Adjusting pressure in CsPbI3 (cubic perovskite) until the lattice parameter a matches the target

Using PET-MAD-S 1.6+D3(BJ) in UPET, I vary the pressure until the lattice parameter a of CsPbI3 (cubic perovskite) is 6.0959 Å to within 0.0200 Å. For this, I am restricted to runs at 0, 1, 2, 3 and 4 GPa.

The first run, at 0 GPa, gives 6.2996 Å.

Result is too high. From physics, pressure usually shortens the lattice parameters. Next I ran 1 GPa, and it gave 6.1883 Å.

Drawing a straight line through the last two points puts the target near 1.8 GPa. At 2 GPa, the nearest available, the result is 6.1002 Å.

This is within tolerance, so the search ends after three runs.